### Choice of biaxial strain in the (100) plane for a target minimum direct gap in NbAlO4 (C2/m)

The biaxial strain in the (100) plane at which the minimum direct gap of NbAlO4 (C2/m) equals 3.711 eV, to within 0.010 eV, is found by calculations in VASP with optB86b-vdW. The geometries come from an earlier relaxation with PBE. The set of settings for which results can be obtained is limited to 0, +1.5, +3 and +4.5 %.

A first calculation at +4.5 % returns 3.508 eV. The first run, made at the end of the available range, gave too low a value. This leaves the settings on one side only. Of these, +3 % is next, and it yields 3.558 eV.

Not yet far enough. Continuing to +1.5 % yields 3.624 eV. A line through the last two points meets the target at about -0.5 %. The run at 0 %, the nearest setting, yields 3.713 eV. The deviation from the target 3.711 eV is within the tolerance. The search ends here.

The following table gives all runs in chronological order.

| strain (%) | minimum direct gap (eV) |
|---|---|
| 4.5 | 3.508 |
| 3 | 3.558 |
| 1.5 | 3.624 |
| 0 | 3.713 |